Search over pressure for a target minimum direct gap in AlGa2AsP2 (P3m1)

At which pressure does the minimum direct gap of AlGa2AsP2 (P3m1) come to 2.494 eV, within 0.010 eV? Calculations with HSE06@PBE in GPAW give the answer. All crystal structures were first relaxed with PBEsol, and the calculations were then done on those structures. Keep in mind that runs exist for 0, 2, 4 and 6 GPa only.

The search begins with a run at 0 GPa. The result is 2.340 eV. The first run was made at an extreme setting, and the result was below the target. Only one side of the range is left to try. With 4 GPa the value is 2.565 eV. A straight line through the last two runs reaches the target at about 2.7 GPa. The nearest setting available is 2 GPa, which gives 2.495 eV. With 2.495 eV at 2 GPa, the target of 2.494 eV is met, after three runs.